Search over thickness of a film with (001) faces for a given electron affinity of AgCl (rock salt)

For AgCl (rock salt), the thickness of a film with (001) faces is sought at which the electron affinity equals 4.517 eV within 0.008 eV. The search uses PBEsol as implemented in GPAW with local orbitals. The crystal structures were relaxed beforehand with r2SCAN, a different method from the one used for the values here. It should be borne in mind that the workflow permits runs at 8.2, 10.9, 13.6 and 16.3 Å alone.

Run one is made at 10.9 Å and gives 4.625 eV. The value is too high. With only one point there is no indication of direction, so a second run follows at 8.2 Å, giving 4.517 eV. With this the target of 4.517 eV is met to within tolerance, and no further runs are needed.